## The search for a given electron affinity among films that contain aluminium

Calculations with PBE in VASP 6.6.1 are used to find, among 13 films that contain aluminium, a crystal with an electron affinity of 3.568 eV, within 0.100 eV. The candidates are treated one at a time.

Values of the band gap, obtained in earlier calculations, are available for all candidates and are given below.

| candidate | crystal structure | film | band gap (eV) |
|---|---|---|---|
| KAlMo2O8(10-10) | P-3m1 | 4.9 Å | 0.5 |
| AlB2N3(100) | I-4m2 | 8.2 Å | 1.5 |
| AlGa2SbAs2(010) | Imm2 | 18.8 Å | 0.6 |
| LuAlO3(11-20) | R3c | 5.2 Å | 3.4 |
| Al2GaP3(010) | Cc | 17.5 Å | 1.2 |
| VAlO4(100) | I-4m2 | 7.4 Å | 1.3 |
| Al3As2P(100) | I-4m2 | 4.0 Å | 2.0 |
| AlGaS3(100) | C2/m | 22.7 Å | 1.4 |
| ZnAlInS4(11-20) | R3m | 9.9 Å | 1.3 |
| Al2BN3(100) | Cmc2_1 | 13.4 Å | 2.9 |
| Al9SbAs2N6(100) | – | 10 Å, Sb at the surface | 1.3 |
| TaAlO4(010) | Pbcn | 11.4 Å | 3.4 |
| Al3InSb2P2(010) | Cm | 4.2 Å | 1.7 |

As earlier results for films that contain aluminium show, those with a larger band gap mostly have a smaller electron affinity, and this relationship informs the order in which candidates are examined.

The search begins with Al2BN3(100), for which the calculation gives 2.053 eV. This value is too low, so a crystal with a smaller band gap is considered next: Al3InSb2P2(010), whose band gap is 1.7 eV. It gives 3.662 eV. As this value is within the tolerance of the target, the search is concluded, and this crystal is the one sought.